A value of the strain along [11-20] under uniaxial stress is sought for which MoP (WC type) has a Fermi velocity of 5.622 ×10⁵ m/s, within 0.020 ×10⁵ m/s. The Fermi velocity is calculated with PBE using GPAW 26.7.0. Runs are limited to the following settings: 0, +1.2, +2.4 and +3.6 %.

Starting at 0 %, the calculation yields 5.907 ×10⁵ m/s. At the outermost setting used in the first run, the value came out too high, which leaves only the settings on one side. Of these, +1.2 % is taken next and gives 5.770 ×10⁵ m/s.

The last two runs, joined by a straight line, put the target at roughly +2.5 %. The run is made at +2.4 %, the nearest available setting, and gives 5.614 ×10⁵ m/s. With this result inside the tolerance, the search is complete after three runs.